Which of 13 crystals that contain lithium comes to a density of 2.45 g/cm³, give or take 0.20 g/cm³? To find out, PBEsol+D3(BJ) calculations in SIESTA are run for one candidate at a time. The following table lists the candidates with the mean atomic mass of each, taken as known.

| candidate | structure | mean atomic mass (u) |
|---|---|---|
| LiBiBr2Cl2 | Cmmm | 74.4 |
| K2LiBiCl6 | P4/mmm | 50.7 |
| LiCuS | half-Heusler | 34.2 |
| KLiBi2O6 | R3 | 56.0 |
| Li2S | rutile | 15.3 |
| LiAgBi2O6 | R3 | 62.9 |
| Na3LiS4 | P3m1 | 25.5 |
| Li4SO | P-43m | 12.6 |
| LiC | Immm | 9.5 |
| Li2O | rutile | 10.0 |
| Li2Te | antifluorite | 47.2 |
| LiGaO2 | P4/mmm | 27.2 |
| Cs2LiBiCl6 | P4/mmm | 69.4 |

Earlier results for crystals that contain lithium point to a tendency for the density to be higher when the mean atomic mass is higher, and the search makes use of this.

The first candidate is KLiBi2O6, with a calculated density of 6.79 g/cm³. Since the result lies above the target, the next candidate should have a lower mean atomic mass. The crystal LiC, with 9.5 u, gives 1.44 g/cm³. The last two results, taken on a straight line, point to a mean atomic mass of about 18.3 u, so Li2S is chosen, whose mean atomic mass of 15.3 u is closest among those left. It gives 1.48 g/cm³. To bring the result up, a crystal with a higher mean atomic mass is needed, and Na3LiS4, with a mean atomic mass of 25.5 u, gives 2.20 g/cm³. A straight line through the last two results puts the target at a mean atomic mass of about 29.0 u. Of the candidates left, LiGaO2 comes nearest, at 27.2 u, and gives 5.45 g/cm³. The search ends here without a match. Taken together, the results so far and the rule that guided the search place the mean atomic mass of the wanted crystal between 25.5 u and 27.2 u, yet none of the untried candidates falls in that range. The closest value found was that of Na3LiS4, at 2.20 g/cm³.